Sheets that contain platinum: locating a crystal by its ionisation energy

Calculations with LDA in Quantum ESPRESSO, done one candidate at a time, were used to find which of 9 sheets that contain platinum has an ionisation energy of 4.993 eV, within 0.090 eV. The input structures are PBE+D3(BJ)-relaxed.

Known band gaps from earlier calculations, per candidate:

| candidate | form | band gap (eV) |
|---|---|---|
| PtO2 | 5 layers | 1.3 |
| PtSnS4 | 3 layers | 0.8 |
| PtS2 | single layer | 1.7 |
| PtSe2 | 2 layers | 0.2 |
| PdPtCl4 | 2 layers | 1.0 |
| HfPtS4 | 3 layers | 0.7 |
| PtSnSe2S2 | 2 layers | 0.4 |
| PtTe2 | single layer | 0.6 |
| NiPtO4 | single layer | 0.5 |

In sheets that contain platinum, the band gap and ionisation energy have mostly moved together in earlier results: a larger band gap, a higher ionisation energy. That is used to pick the next candidate. The calculated ionisation energy of PtO2, the first candidate, is 7.246 eV. That is above target. Next is PtSe2, with a smaller band gap of 0.2 eV. Result: 5.048 eV. That is close enough to 4.993 eV to be within the tolerance, so this crystal is the one sought.